To find the strain along [010] under uniaxial stress at which MgZn2O3 (Imm2) had a mean nearest-neighbour distance of 1.9886 Å, within 0.0005 Å, a series of PBE calculations was run in VASP. Only the settings -2, -1, 0, +1 and +2 % were available for the runs.

The search began at 0 %, which gave 1.9906 Å. At this stage the result was too high. It is known that stretching a crystal usually moves its atoms apart, so the search moved to -1 %. There the value was 1.9884 Å. That value was close enough to 1.9886 Å, and no further runs were made. In total the search took two runs.